**Selection of crystals that contain aluminium with a given density of states near the Fermi level**

We search 12 crystals that contain aluminium for a density of states near the Fermi level of 0.225 states/eV per atom, within 0.030 states/eV per atom, calculating one candidate at a time with rev-vdW-DF2 in CP2K 2026.2.

For each candidate, the mean nearest-neighbour distance from earlier calculations is given in the table.

| candidate | structure | mean nearest-neighbour distance (Å) |
|---|---|---|
| Ti2AlCu | Pmmm | 2.6298 |
| AlMoB | Cmcm | 2.1617 |
| NbAl | Cmmm | 2.8254 |
| Sr2AlPd2 | Fdd2 | 2.8056 |
| Al3Rh | Cu3Au type | 2.7371 |
| Al2B2PN3 | Pmm2 | 1.7520 |
| TaAlSe4 | P-6m2 | 2.6041 |
| Al2Ga2PN3 | Pmm2 | 1.9975 |
| AlBPN | P3m1 | 1.9164 |
| Ba2AlPd2 | Fdd2 | 2.8712 |
| Al3InAs4 | P2/m | 2.6556 |
| AlW | Cmmm | 2.6947 |

Since earlier results for crystals that contain aluminium mostly pair a larger mean nearest-neighbour distance with a higher density of states near the Fermi level, the candidates are chosen accordingly. Starting with Sr2AlPd2, the result is 0.545 states/eV per atom. Above the target, the search moves to a smaller mean nearest-neighbour distance and takes AlMoB (2.1617 Å). This gives 0.233 states/eV per atom. The crystal matches the target value 0.225 states/eV per atom within the tolerance, which ends the search.